The aim is to identify, among 14 crystals that contain aluminium, one with a band gap of 3.833 eV (within 0.200 eV), calculating candidates one after another with r2SCAN in VASP.

Each candidate's mean atomic mass, known before the search, is shown below.

```
candidate           mean atomic mass (u)
AlGaIn2AsP3 (Amm2)                  61.8
AlB5N6 (P3m1)                       13.8
Y3AlO6 (R-3)                        39.0
AlGa7In4As6P6 (P1)                  67.1
AlGa4Sb5 (Cm)                       91.5
Al6As5N (P31m)                      45.9
AlNi2Au (F-43m)                     85.3
YAl2N3 (C2/c)                       30.8
AlAs (wurtzite)                     51.0
AlGa2Cu3O6 (C2/m)                   37.8
TiCrAlC (P-3m1)                     34.7
Ti2AlPt (P3m1)                      79.4
La2YAl3O9 (Cmmm)                    39.4
ZnAlAsS (R3m)                       49.8
```

For crystals that contain aluminium, earlier results indicate that the band gap is mostly smaller where the mean atomic mass is higher. This relation was used to choose candidates.

Calculation starts with AlGa2Cu3O6, which gives 1.627 eV. Since the value is below the target, the next choice is AlB5N6, whose mean atomic mass is lower at 13.8 u. The result is 3.990 eV. The search thus ends with this crystal, which meets the target within the tolerance.